### Adjusting thickness of a film with (11-20) faces to reach a target ionisation energy in Ga3As2P (P3m1)

The task is to find the thickness of a film with (11-20) faces that brings the ionisation energy of Ga3As2P (P3m1) to 5.09 eV within 0.01 eV. To this end, calculations were performed with PBEsol in the unnamed plane-wave code. The available settings are limited to 3.9, 5.9, 7.9 and 9.9 Å, and calculations at intermediate values are not possible.

The initial run was made at 5.9 Å and produced 5.14 eV. The result lies above the target. Since one run alone does not indicate the direction of change, a further calculation was performed at 3.9 Å. It gave 5.34 eV.

The last step went in the wrong direction, so the next run was made on the other side, at 7.9 Å. It gave 5.09 eV. The result is within the tolerance, so no further runs are required.